Screening crystals that contain ruthenium for a chosen density of states near the Fermi level

Here 10 crystals that contain ruthenium are screened for a density of states near the Fermi level of 0.66 states/eV per atom, with a tolerance of 0.02 states/eV per atom, by calculating one candidate after the other with r2SCAN+rVV10 in the unnamed code. These calculations start from structures that had already been relaxed with r2SCAN.

For all candidates the mean atomic mass is known in advance, as shown in the following table.

| candidate | structure | mean atomic mass (u) |
|---|---|---|
| Al5Co4Ru | P4/mmm | 47.17 |
| TiRuO4 | Cmmm | 35.49 |
| SrRuO3 | cubic perovskite | 47.34 |
| SrRuO3 | I4/mcm | 47.34 |
| RuMoN | I-4m2 | 70.34 |
| TiAl6Ru3 | Amm2 | 51.30 |
| SrRuO3 | Imma | 47.34 |
| Al5Ni2PtRu2 | P4/mmm | 64.95 |
| SrRuO3 | Cmcm | 47.34 |
| Al3NiCuRu | P4mm | 50.71 |

Among crystals that contain ruthenium, earlier results indicate that a higher mean atomic mass usually goes with a higher density of states near the Fermi level. That trend is used to guide the search. First up is SrRuO3 (Imma), with a result of 0.24 states/eV per atom. The value falls short, so the next choice is RuMoN, whose mean atomic mass of 70.34 u is higher. Its result is 0.78 states/eV per atom. The last two results, joined by a straight line, suggest a mean atomic mass of about 65.23 u. That makes Al5Ni2PtRu2 the next choice, with 64.95 u, and it returns 0.39 states/eV per atom. Unfortunately this one ends without a hit. Every result so far, read together with the rule that steered the search, points to a mean atomic mass between 64.95 u and 70.34 u, and none of the candidates we haven't tried yet lies in that range. For the record, RuMoN came closest to 0.66 states/eV per atom with 0.78 states/eV per atom.